This section identifies which of 8 crystals of space group Cm that contain selenium has a band gap of 0.80 eV, within 0.02 eV. The band gap is calculated for one candidate at a time with PBE in VASP.

The table below lists the candidates together with their known mean atomic mass.

| candidate | mean atomic mass (u) |
|---|---|
| Ga2SnSe | 84 |
| BiAsSe | 121 |
| Sn15Se17 | 98 |
| ZnCd2Se3 | 88 |
| Be4Se3 | 39 |
| Sn4SeS3 | 81 |
| PbSe | 143 |
| In5Bi7Te5Se7 | 134 |

Earlier calculations on crystals of space group Cm that contain selenium indicate that mean atomic mass and band gap mostly move in opposite directions: a higher mean atomic mass usually accompanies a smaller band gap. The candidates are chosen accordingly.

1. The initial calculation, for PbSe, yields 0.48 eV.
2. As the result falls short of the target, the next candidate has a lower mean atomic mass. This is BiAsSe, at 121 u, which gives 0.00 eV.
3. Against the expected trend, BiAsSe gives a result further from the target. The mean atomic mass is evidently not the only factor, and the search goes on. As the result falls short of the target, the next candidate has a lower mean atomic mass. This is Be4Se3, at 39 u, which gives 0.79 eV.

This crystal is therefore the one sought, and the search ends.